Which of 16 crystals that contain hafnium has a formation energy of -2.788 eV/atom, within 0.100 eV/atom? The formation energy is calculated for one candidate at a time with SevenNet-l3i5 in SevenNet 0.13.0.

Earlier calculations give the mean nearest-neighbour distance of each candidate, as listed below.

| candidate | structure | mean nearest-neighbour distance (Å) |
|---|---|---|
| HfTi3S7O | Amm2 | 2.263 |
| ZrHfC2 | P4/nmm | 2.335 |
| ZrHfC2 | R-3m | 2.338 |
| HfTiCr2N4 | P2/m | 2.086 |
| HfNiSi2 | Pmn2_1 | 2.472 |
| HfTi2O6 | C222 | 1.837 |
| HfTi3O8 | Immm | 1.973 |
| HfTi3VN5 | R3m | 2.128 |
| ZrHf2TiN4 | I-4m2 | 2.230 |
| SrHfO3 | P4/mbm | 2.199 |
| Ba3ZrHfSnO9 | Amm2 | 2.268 |
| HfSi3O8 | P2/m | 1.829 |
| SrCaHf2O6 | P4/mmm | 2.231 |
| ZrHfGe2O8 | Cm | 1.884 |
| Zr3HfNb2C3N3 | P31m | 2.271 |
| Zr4HfO10 | Immm | 2.215 |

Among crystals that contain hafnium, a larger mean nearest-neighbour distance has mostly gone with a higher formation energy in earlier results, and the search uses this as a guide.

The first candidate is HfTiCr2N4, with a formation energy of -1.020 eV/atom. To bring the value down, a crystal with a smaller mean nearest-neighbour distance is chosen: HfSi3O8, at 1.829 Å. It gives -2.722 eV/atom. This is the crystal the search was looking for, found after two runs.